Adjustment of biaxial strain in the (0001) plane toward a set mean nearest-neighbour distance for In2Se3 (P-3m1)

At which biaxial strain in the (0001) plane does the mean nearest-neighbour distance of In2Se3 (P-3m1) come to 2.716 Å, within 0.001 Å? This was answered with rev-vdW-DF2 calculations in VASP. Runs were possible only at -2.4, -1.6, -0.8 and 0 %.

The first run, at 0 %, gave 2.732 Å. The value so far was too high. Since stretching a crystal usually moves its atoms apart, the next run used -0.8 %, which gave 2.723 Å. A straight line through the last two runs reached the target at about -1.42 %. The nearest available setting, -1.6 %, gave 2.716 Å. That met the target of 2.716 Å within the tolerance, which closed the search.